The aim is to find the share of Zn replaced by Cd that brings the mean nearest-neighbour distance of MgZn2O3 (Cm) to 2.0877 Å with a tolerance of 0.0050 Å. Calculations are carried out at the SevenNet-0 level in SevenNet 0.13.0. The search is restricted to the discrete settings 0, 25, 50, 75 and 100 %.

The first calculation, at 0 %, gives 1.9959 Å. Because the first run, performed at the limiting setting, fell short of the target, the search is confined to one side, and 25 % is evaluated next, yielding 2.0098 Å. Although the last step approached the target, it fell short, so a run further on, at 75 %, is made. This yields 2.0533 Å. Moving further in the same direction, to 100 %, is required, as the last step did not go far enough. The result is 2.0910 Å. The result agrees with 2.0877 Å to within the tolerance, so the search ends here, after four runs in total. Interpolating between the calculated points, the target of 2.0877 Å itself would be attained at about 97.8 %.